At what pressure does CdTe (zinc blende) attain a volume per atom of 35.3 Å³, to within 0.2 Å³? Calculations with SevenNet-l3i5 in SevenNet are used to answer this. Within this study, a crystal can be evaluated at 0, 1, 2 and 4 GPa only.

Starting at 0 GPa, one obtains 36.4 Å³.

So far the value is too high. It is known that pressure lowers the volume per atom. The search therefore moves to 1 GPa, and the result is 35.4 Å³.

This value satisfies the tolerance, and the search therefore ends.